### The strain normal to the plane of Sn3TeSe5 (R3) as a function of biaxial strain in the (0001) plane: locating a target value

At what biaxial strain in the (0001) plane does the strain normal to the plane of Sn3TeSe5 (R3) reach 1.03 %, to within 0.20 %? We answer this with rVV10 calculations in the unnamed code. Since calculations could be done at -1.5, -0.75, +0.75 and +1.5 % only, the question must be answered among these values.

At -1.5 %, the starting point, the result is 1.88 %. At present the result is too high. We know that a crystal that is stretched in a plane usually gets thinner across it, and this points towards -0.75 %. That setting gives 0.95 %. This is within the tolerance, so the search ends here.